The goal is the biaxial strain in the (001) plane that brings the volume per atom of MnCoNi2 (Pmmm) to 11.13 Å³, with a tolerance of 0.01 Å³. The runs use MEAM in LAMMPS. Our setup supports runs at -2.4, -1.6, -0.8 and 0 % only.

We start at -2.4 % and obtain 11.05 Å³.
The current result is too low, and stretching a crystal usually gives it more volume. The next run therefore uses -1.6 % and yields 11.13 Å³.
The target of 11.13 Å³ is met within the tolerance, so no further run is needed.